I wanted to find the biaxial strain in the (001) plane at which Ge3SnO8 (C2/m) has an in-plane stress of -2.44 GPa (tolerance 0.30 GPa), so I ran SevenNet 0.13.0 with SevenNet-0 at several settings. Of all the settings, only -1, -0.5, +0.5 and +1 % are open to me for runs.

The first calculation was at -1 %. It came out at -3.11 GPa. The last result was too low, and since more stretching needs more tensile stress, +0.5 % was the sensible next setting. That run gave 1.57 GPa. The results at -1 % and +0.5 % enclose the target, and a run at -0.5 % between them gave -1.56 GPa. I could not find a setting within the tolerance. The target, -2.44 GPa, lies between what I got for -1 % and for -0.5 %, which are next to each other in the list. -1 % is closer, with -3.11 GPa, and linear interpolation suggests the target would be reached near -0.78 %.